Using MACE-MPA-0 in MACE, we look for the biaxial strain in the (001) plane at which the strain normal to the plane of LiZr2InNi (Cmmm) equals 0.819 % to within 0.100 %. Keep in mind that calculations are available only at -1, -0.5, +0.5 and +1 %, so the answer has to be one of these settings.

At +0.5 %, the first calculation yields -0.684 %.

So far the result is too low. Recall that a crystal that is stretched in a plane usually gets thinner across it. Following that, we try -0.5 % next and obtain 0.807 %.

The target is met within the tolerance, and the search is complete.